The search looks among 8 crystals of space group P2/m that contain oxygen for one with a lattice parameter b of 2.8054 Å, to within 0.0100 Å. Candidates are calculated one after the other with PET-MAD-S 1.6+D3(BJ) in UPET 0.3.1.

For each candidate, the mean atomic mass is already known:

| candidate | mean atomic mass (u) |
|---|---|
| ZrSi3O8 | 25.29 |
| SiGe3O8 | 31.16 |
| SiSn3O8 | 42.68 |
| HfSi3O8 | 32.56 |
| Ti3SiO8 | 24.97 |
| Si3GeO8 | 23.74 |
| Hf3SiO8 | 57.63 |
| Zr3SiO8 | 35.81 |

In earlier results for crystals of space group P2/m that contain oxygen, mean atomic mass and lattice parameter b have mostly risen together, a higher mean atomic mass going with a larger lattice parameter b. This helps decide which candidate to try.

The search starts with Zr3SiO8, whose lattice parameter b comes out as 3.1418 Å.

Too high, so Si3GeO8 is tried next, with a lower mean atomic mass of 23.74 u. Its result is 2.7157 Å.

By a linear estimate from the last two results, the target lies near a mean atomic mass of 26.28 u. The closest remaining candidate is ZrSi3O8 (25.29 u), which gives 2.8117 Å.

This is the crystal the search was looking for, found after three runs.